Goal: find, among 8 crystals of space group R-3m, a crystal whose net spin moment per atom is within 0.03 μB of 0.40 μB. The net spin moment per atom of each candidate is calculated separately with PBE in FLEUR MaX-R8.1. Lattice parameters and atomic positions were fixed at the values from an LDA relaxation. The table below lists the density of states near the Fermi level of every candidate, taken from earlier calculations.

```
candidate   DOS within 0.2 eV of the Fermi level (states/eV per atom)
NaSmS2                                                          1.692
NiPd                                                            1.496
Sm2YZn4Cd                                                       1.855
CoPt                                                            0.989
FeW3                                                            0.775
NiPt                                                            1.419
CoNiPt2Si2                                                      0.684
TaCrC2                                                          0.557
```

Earlier results show a trend for crystals of space group R-3m. Those whose density of states near the Fermi level is higher mostly have a larger net spin moment per atom, and this guides the selection.

First, CoPt is calculated. Its net spin moment per atom is 1.04 μB.

To bring the value down, TaCrC2 is chosen for its lower density of states near the Fermi level of 0.557 states/eV per atom. It yields 0.39 μB.

The search therefore ends: this is the crystal sought.